# Looking through crystals that contain tungsten for a given density of states near the Fermi level

We have 12 crystals that contain tungsten and want one whose density of states near the Fermi level is 0.716 states/eV per atom, give or take 0.040 states/eV per atom. We calculate the density of states near the Fermi level for one candidate after another with vdW-DF-cx in SIESTA. Here is the mean nearest-neighbour distance for each candidate, taken from earlier calculations.

| candidate | structure | mean nearest-neighbour distance (Å) |
|---|---|---|
| WMoO5 | I4mm | 1.868 |
| Rb2WCl6 | Fm-3m | 2.619 |
| WMoO6 | P4/mmm | 1.908 |
| TaWMoP3 | Cm | 2.464 |
| RbW2O6 | Fm-3m | 2.039 |
| TaWTe2S2 | Cm | 2.548 |
| HfW3N4 | C2/m | 2.192 |
| PtWTe2Se2 | Pm | 2.574 |
| WMo | Cmme | 2.726 |
| TaWN | P3m1 | 2.146 |
| WO2 | rutile | 1.970 |
| WMoN2F2 | P-6m2 | 2.143 |

Among crystals that contain tungsten, a larger mean nearest-neighbour distance mostly goes with a higher density of states near the Fermi level, judging by earlier results. That guides our choice here.

The first candidate is HfW3N4, which gives 0.384 states/eV per atom. The result is below the target, so we go for a larger mean nearest-neighbour distance. With TaWMoP3, at 2.464 Å, we get 0.496 states/eV per atom. That lands too low. We choose Rb2WCl6, which has a larger mean nearest-neighbour distance of 2.619 Å, and get 1.185 states/eV per atom. A straight line through the last two results aims at a mean nearest-neighbour distance near 2.513 Å. So we run TaWTe2S2, whose mean nearest-neighbour distance of 2.548 Å is the closest left, and get 0.692 states/eV per atom. Here we find it: this is the crystal we are after.